### A worked search: matching a target mean nearest-neighbour distance among crystals of space group I4/mmm

The task is to pick, from 10 crystals of space group I4/mmm, the one whose mean nearest-neighbour distance is 2.5230 Å within 0.0300 Å. We work through the candidates one by one, using PBEsol in GPAW 26.7.0. For every candidate, the mean atomic mass is already known. The table lists it.

```
candidate     mean atomic mass (u)
SnH2                          40.2
YSc2InAs4                     74.2
Ba4ZnCu2HgO8                  66.9
In2TeS2                       84.3
Mg3Pb2As2O2                   74.4
NaGa4                         60.4
Ca2CoCl2O2                    34.6
LaC2                          54.3
Cd                           112.4
K2AgF4                        37.4
```

Earlier results for crystals of space group I4/mmm show that those with a higher mean atomic mass mostly have a larger mean nearest-neighbour distance. We can use this to guide our choice.

Our first calculation is for Ba4ZnCu2HgO8, with a result of 2.1018 Å. We are below the target, so we go to In2TeS2, whose mean atomic mass of 84.3 u is higher. This gives 2.7985 Å. If the mean atomic mass and the result were linked by a straight line, the target would sit at about 77.4 u. We choose Mg3Pb2As2O2, whose mean atomic mass of 74.4 u is closest, and get 2.4605 Å. The search is now finished, and it has not found the crystal we were after. From the rule behind the search and the values computed so far, the mean atomic mass should fall between 74.4 u and 84.3 u. Checking the remaining candidates shows that none of them is in this range. The nearest result came from Mg3Pb2As2O2, at 2.4605 Å.